Finding the right pressure for a chosen heat capacity at 300 K in NaAlSi (P4/nmm)

At which pressure does the heat capacity at 300 K of NaAlSi (P4/nmm) reach 22.56 J/(K·mol of atoms), within 0.05 J/(K·mol of atoms)? Calculations with PBEsol in VASP can answer this. Runs were possible at a fixed set of settings only. These were 0, 2, 4 and 6 GPa.

The first run is at 4 GPa. It gives 22.68 J/(K·mol of atoms).
That is too high. One run does not show which way to go, so we try 6 GPa. It gives 22.45 J/(K·mol of atoms).
The best the search can offer is 6 GPa, with 22.45 J/(K·mol of atoms). It is not within the tolerance. The target of 22.56 J/(K·mol of atoms) lies between the results for the neighbouring settings 4 GPa and 6 GPa. On a straight line between those results, it would be reached at about 5.0 GPa.